This section follows a search for the strain along [111] under uniaxial stress at which the density of MnNi (CsCl type) equals 8.198 g/cm³ within 0.009 g/cm³, using MEAM in LAMMPS. It is worth keeping in mind that the runs are limited to a fixed set of settings, namely -4.5, -3, -1.5 and 0 %.

At -1.5 %, the starting point, the result is 8.138 g/cm³. As stretching a crystal usually lowers its density, and the present value is too low, the search moves towards -3 %. With this setting we obtain 8.198 g/cm³. This agrees with the target within the tolerance, which concludes the search.